Setting the lattice parameter a of GePb4C3 (P-4m2) through the pressure

Calculations with PBE, carried out in the unnamed code, are used to find the pressure at which GePb4C3 (P-4m2) has a lattice parameter a of 3.826 Å, to within 0.005 Å. At settings other than 0, 2, 4 and 6 GPa, no runs could be done.

The first run, at 2 GPa, gives 3.857 Å. The current result is too high, and pressure usually shortens the lattice parameters. This fixes the side on which the next setting is chosen. At 6 GPa the calculation gives 3.793 Å.

Drawing a straight line through the two most recent results gives an estimate of about 3.9 GPa. At the nearest available setting, 4 GPa, the value is 3.823 Å. The result therefore agrees with the target of 3.826 Å within the tolerance, and no further run is needed.